### Which of the crystals that contain hafnium has the wanted formation energy

Question: which of 15 crystals that contain hafnium has a formation energy of -0.4176 eV/atom, within 0.1000 eV/atom? The formation energy is calculated with PBE in Quantum ESPRESSO 7.5, one candidate at a time. The mean nearest-neighbour distance of each candidate is known from earlier calculations. The table lists them.

```
candidate           mean nearest-neighbour distance (Å)
NaHf2CuSe5 (Cmcm)                                 2.629
ZrHfMo4 (F-43m)                                   2.835
HfTi3O8 (C222)                                    1.954
HfTiO4 (P4/mmm)                                   2.134
Zr7HfN8 (I4/mmm)                                  2.286
Hf3Ti2N5 (R-3m)                                   2.208
HfSiN2O (Cm)                                      1.783
ZrHfNbN3 (P3m1)                                   2.244
HfAl3 (I4/mmm)                                    2.792
HfSnC2 (Cm)                                       2.187
HfSi2SnO8 (Immm)                                  1.855
HfTa5C6 (P-3m1)                                   2.243
HfTi2GeO8 (P422)                                  1.931
HfCo2Si2 (I4/mmm)                                 2.366
NaLaHfTiO6 (F-43m)                                2.138
```

For crystals that contain hafnium, mean nearest-neighbour distance and formation energy mostly rise together: a larger mean nearest-neighbour distance, a higher formation energy. This guides which candidate comes next.

Starting with HfTiO4 gives a formation energy of -3.0387 eV/atom. That is too low. So the next candidate has a larger mean nearest-neighbour distance: ZrHfMo4, with 2.835 Å. It gives -0.1570 eV/atom. A linear estimate from the last two results gives a mean nearest-neighbour distance of about 2.772 Å. The nearest candidate left is HfAl3 (2.792 Å). Result: -0.3910 eV/atom. That matches -0.4176 eV/atom. Search done after three runs.